Screening crystals that contain cadmium for a target band gap on the k-point mesh

Task: among 10 crystals that contain cadmium, find one with a band gap on the k-point mesh of 1.4 eV, within 0.1 eV. Method: PBE+U. Program: VASP. One candidate per run. Zero stands for any gap under 0.1 eV. Table: formation energy for each candidate, from earlier calculations.

```
candidate	formation energy (eV/atom)
MnCd6O8 (Fm-3m)	-1.47
Eu2CdB2O6 (C2/m)	-2.82
Gd6Zn15Cd8 (Fm-3m)	-0.20
Mn2Cd4O7 (Cmce)	-1.52
Mn2CdGeO5 (P4/nmm)	-1.89
V2Cd2PbO8 (R-3m)	-1.92
CaCr4CdO8 (Pmmn)	-2.39
MnCd2O3 (Immm)	-1.55
Li2VCdF7 (Imma)	-2.93
V2Cd4O7 (Cmce)	-1.67
```

The choice uses a trend seen before in crystals that contain cadmium. Crystals of this kind with a higher formation energy mostly have a smaller band gap on the k-point mesh. First candidate: Li2VCdF7. Its band gap on the k-point mesh comes out at 2.1 eV. Above the target. Next candidate: CaCr4CdO8, with a higher formation energy of -2.39 eV/atom. Result: 2.8 eV. CaCr4CdO8 moved the value away from the target, against the rule of thumb. The formation energy alone does not decide the result. The search continues. To bring the result down, MnCd6O8 was taken next, as its formation energy of -1.47 eV/atom is higher. It gave 0.1 eV. A straight line through the last two results puts the target at a formation energy of about -1.91 eV/atom. Of the candidates left, V2Cd2PbO8 comes nearest with -1.92 eV/atom, and it gives 1.4 eV. This is the crystal we were looking for. No further candidate is needed.